Which of the films that contain sulfur has the wanted electron affinity

Here is a search problem. Which of these 8 films that contain sulfur has an electron affinity of 3.92 eV to within 0.05 eV? We answer it with VASP 6.6.1 at the PBE+D4 level, one candidate after another. Keep in mind that the geometries come from an earlier relaxation with PBE. The table below lists the band gap of each candidate, known from earlier calculations.

| candidate | crystal structure | film | band gap (eV) |
|---|---|---|---|
| Zn2CdSeS2(100) | Imm2 | 6.0 Å | 1.9 |
| Au2S3(010) | Fdd2 | 10.8 Å | 0.3 |
| LiAlS2(11-20) | R3m | 9.5 Å | 2.1 |
| Mg5TeSe3S(100) | Imm2 | 8.6 Å | 2.0 |
| Cd2SeS(11-20) | R-3m | 7.9 Å | 0.3 |
| CdS(11-20) | wurtzite | 8.4 Å | 1.8 |
| Zn3Se2S(11-20) | P3m1 | 6.0 Å | 2.1 |
| Zn2CdHgS4(11-20) | P3m1 | 10.0 Å | 1.5 |

Among films that contain sulfur, a larger band gap has mostly gone with a smaller electron affinity in earlier results, which tells us where to look.

The first candidate is Zn3Se2S(11-20). Its electron affinity comes out as 3.74 eV. Since the result is too low, CdS(11-20) comes next. Its band gap of 1.8 eV is smaller. The calculation gives 4.28 eV. Drawing a straight line through the last two points, we expect the target near a band gap of 2.0 eV. The closest candidate left is Mg5TeSe3S(100), at 2.0 eV. Its result is 3.44 eV. The last two results define a straight line that meets the target at a band gap of around 1.9 eV. The nearest remaining crystal is Zn2CdSeS2(100) (1.9 eV), which gives 3.92 eV. That matches the target of 3.92 eV, so the search ends with this crystal.